We look for the pressure at which NaN3 (R-3m) has an elastic constant C33 of 134 GPa. A difference of 4 GPa is allowed. The runs use PBEsol in VASP 6.6.1. Only a fixed set of settings can be used. These are 0, 1.5, 3 and 6 GPa.

The first run, at 0 GPa, gives 95 GPa.

The first run already sat at an end of the range and came out too low. So the search can only move in one direction. We try 3 GPa next. It gives 133 GPa. This meets the target. The search is over after two runs.